## Identifying, among point defects in crystals that contain tantalum, a crystal of given defect formation energy

Among 10 point defects in crystals that contain tantalum, one with a defect formation energy of 0.93 eV to within 0.10 eV is sought. Candidates are calculated one after another, using PBE in VASP 6.6.1.

The maximum shift of a host atom of each candidate is known from earlier calculations and is listed below.

| candidate | crystal structure | defect | max. shift of a host atom (Å) |
|---|---|---|---|
| TaC | I4/mmm | N interstitial, −2% biaxial strain in the (001) plane, cell of 33 atoms | 0.28 |
| TaNb2Ru9 | P4/mmm | Nb vacancy, cell of 23 atoms | 0.15 |
| TaW2MoSi8 | P2/m | Si vacancy (next to 1 Mo, 5 Si, 2 Ta and 2 W), cell of 23 atoms | 0.09 |
| Ta5NbN6 | Cm | N interstitial, cell of 25 atoms | 0.09 |
| TaCrO4 | Cmmm | Cr-on-Ta antisite, −3% biaxial strain in the (001) plane, cell of 24 atoms | 0.11 |
| HfTa2C3 | P-3m1 | Ta-on-Hf antisite, cell of 24 atoms | 0.03 |
| ZrTa2Si6 | C222 | Si vacancy (10-fold site), cell of 35 atoms | 0.18 |
| K2TaNbO6 | P4mm | O vacancy (next to 2 Ta), cell of 29 atoms | 0.17 |
| TaWSi4 | C2/m | Ta vacancy, cell of 35 atoms | 0.11 |
| TaNbN | P31m | Nb-on-Ta antisite, cell of 27 atoms | 0.01 |

Earlier results show that for point defects in crystals that contain tantalum the defect formation energy is mostly higher when the maximum shift of a host atom is larger. The choice of candidates follows this trend. For the first candidate, the Cr-on-Ta antisite in TaCrO4, the defect formation energy comes out as 2.83 eV. Since the value exceeds the target, the search moves to a smaller maximum shift of a host atom and takes the Ta-on-Hf antisite in HfTa2C3 (0.03 Å). Its result is 0.94 eV. With this result the target of 0.93 eV is met within the tolerance, and the search among the crystals ends here.